**Finding the right thickness of a hydrogen-capped film with (10-10) faces for a chosen band gap in SiC (wurtzite)**

At which thickness of a hydrogen-capped film with (10-10) faces does the band gap of SiC (wurtzite) reach 2.4 eV, within 0.1 eV? Calculations with LDA in VASP 6.6.1 can answer this. Runs were possible at a fixed set of settings only. These were 5.3, 8, 10.6 and 13.3 Å.

The first run is at 10.6 Å. It gives 2.6 eV. The result is above the target. We need a second point to learn the direction. At 5.3 Å, we get 3.2 eV. This made things worse. A run on the other side, at 13.3 Å, gives 2.4 eV. The target is reached, and the search ends after three runs.

Below is a list of every run, from first to last.

```
thickness (Å)  band gap (eV)
10.6                     2.6
5.3                      3.2
13.3                     2.4
```